**Searching crystals that contain sodium for a target band gap**

Here we go through 9 crystals that contain sodium, calculating the band gap of one at a time with r2SCAN in VASP 6.6.1, until one reaches 1.314 eV within 0.200 eV.

The table below lists the mean nearest-neighbour distance of each candidate, taken from earlier calculations.

```
candidate     structure  mean nearest-neighbour distance (Å)
NaAs3              R-3m                               2.4172
NaSbF6            Fm-3m                               1.9361
Na3YF6            Fm-3m                               2.3207
Na2Pb7            P-3m1                               3.3405
NaLi2Pb         Heusler                               3.0201
Na3AgGe2S6           P1                               2.3608
NaCaBO3            C2/c                               1.7282
Na2La2Si3O10     I4/mmm                               1.8914
NaBiTe2            P3m1                               2.9532
```

Earlier work on crystals that contain sodium shows that their band gaps mostly fall as their mean nearest-neighbour distances grow, so the mean nearest-neighbour distance of a candidate is a fair guide to its band gap.

The first candidate is Na3YF6, and its band gap comes out as 6.141 eV.

This is too high, so we go to a crystal with a larger mean nearest-neighbour distance: Na2Pb7, whose mean nearest-neighbour distance is 3.3405 Å. It gives 0.000 eV.

A straight line through the last two points reaches the target at a mean nearest-neighbour distance near 3.1223 Å. The best match left is NaLi2Pb, with a mean nearest-neighbour distance of 3.0201 Å, which gives 0.000 eV.

The result is below the target. Next is NaBiTe2, with a smaller mean nearest-neighbour distance of 2.9532 Å, which gives 1.204 eV.

This crystal meets the target of 1.314 eV, so the search stops after four runs.